Setting the net spin moment per atom of Mn3Co3Sn2 (Amm2) by adjusting the biaxial strain in the (001) plane

We look for the biaxial strain in the (001) plane that brings the net spin moment per atom of Mn3Co3Sn2 (Amm2) to 1.101 μB, allowing a deviation of 0.008 μB. Each run uses LDA in VASP. All crystal structures had first been relaxed with PBE, and the calculations start from these. Only the settings -3, -2, -1 and 0 % are available for the runs, so the answer has to be one of these.

The search begins with a run at 0 %, which gives 1.223 μB. Next comes -1 %, which gives 1.157 μB. It is chosen because the first run, made at the extreme setting, gave a value that was too high, so only settings on the opposite side are left to try. A linear estimate based on the last two runs gives about -1.8 %. Running at the nearest setting, -2 %, yields 1.104 μB. That result is close enough to 1.101 μB, and the search stops after three runs.